The question here is at which pressure the lattice parameter c of Nb3VN4 (R-3m) reaches 29.6872 Å, within 0.0200 Å. We answer it with r2SCAN calculations in VASP. The choice is limited to 0, 4, 8 and 16 GPa. Runs at other settings are not possible.

Our starting point is 0 GPa, which gives 30.1213 Å.

The result so far is too high, and pressure usually shortens the lattice parameters. On that basis the search continues with 4 GPa, which returns 30.0109 Å.

From the last two runs, a linear estimate gives about 15.7 GPa. At 16 GPa, the nearest available setting, the result is 29.7004 Å.

The result lies within the tolerance, which completes the search after three runs.